This section looks for a lattice parameter a of 5.5447 Å, within 0.0200 Å, among 8 crystals of space group P6/mmm that contain tin. We compute the lattice parameter a of each candidate separately, with PBEsol in Quantum ESPRESSO.

Each candidate is listed below with its known mean atomic mass.

```
candidate  mean atomic mass (u)
PtSn                     156.90
FeSn                      87.28
YRu3Sn2                  104.92
IrSn                     155.47
PdSn                     112.56
RhSn                     110.81
Si2Sn                     58.29
CoSn                      88.82
```

The choice follows a trend seen in earlier results for crystals of space group P6/mmm that contain tin. Those with a higher mean atomic mass mostly have a larger lattice parameter a. For PtSn, the first candidate, the lattice parameter a is 5.6428 Å. The value exceeds the target. A lower mean atomic mass is called for. IrSn has 155.47 u and gives 5.5879 Å. This is too high. So a crystal with a lower mean atomic mass is next: PdSn, with a mean atomic mass of 112.56 u. It gives 5.6201 Å. PdSn does not follow the rule of thumb. Its result is further from the target. Other factors besides the mean atomic mass must matter. We go on. Since the result is too high, RhSn comes next. Its mean atomic mass of 110.81 u is lower. The calculation gives 5.5493 Å. This meets the target of 5.5447 Å, so the search ends here.